The band gap of MgZnCl4 (C2/m) as a function of share of Cl replaced by Br

At which share of Cl replaced by Br does the band gap of MgZnCl4 (C2/m) reach 3.607 eV, within 0.050 eV? I answer this question with calculations using LDA in SIESTA. Calculations are available only at the following settings: 0, 37.5, 75 and 100 %.

The run at 100 %, with which I began, gives 3.477 eV. I began at one end of the range of settings, and the result there was too low. All remaining candidates lie on the opposite side, so the second run uses 37.5 %. It gives 3.869 eV.

A straight line through the last two runs reaches the target at about 79 %. The nearest available setting is 75 %, and there I obtain 3.606 eV. This lies within the tolerance of the target, so I end the search here, after three runs.